**Finding a crystal with the wanted band gap among crystals of space group Pmm2**

We have 11 crystals of space group Pmm2 and want the one whose band gap is 1.92 eV, give or take 0.10 eV. Using G0W0@PBE in VASP, we compute the band gap candidate by candidate. The crystal structures had been relaxed beforehand, using PBE. For each candidate we already know the mean atomic mass, shown in the table below.

| candidate | mean atomic mass (u) |
|---|---|
| AlGaAsP | 50.7 |
| Al3InSb2As2 | 73.6 |
| ZrGeSn2O8 | 44.1 |
| ZnCdSeS | 72.2 |
| BaPbAsBr | 124.8 |
| YScIn2N4 | 52.4 |
| LiZr2AlO6 | 31.2 |
| Ba2HfTiO6 | 59.7 |
| Al4As3P | 45.5 |
| BaZr2PbO6 | 62.3 |
| BaPbAsI | 136.6 |

Earlier results give a guide for crystals of space group Pmm2: when the mean atomic mass is higher, the band gap is mostly smaller.

1. The first candidate, BaPbAsBr, comes out at 0.94 eV.
2. Since the result is below the target, we pick Al3InSb2As2, with a lower mean atomic mass of 73.6 u. Result: 0.95 eV.
3. Below the target, so we choose Al4As3P, whose mean atomic mass of 45.5 u is lower, and obtain 1.98 eV.

So this is the crystal we wanted, and the search ends here.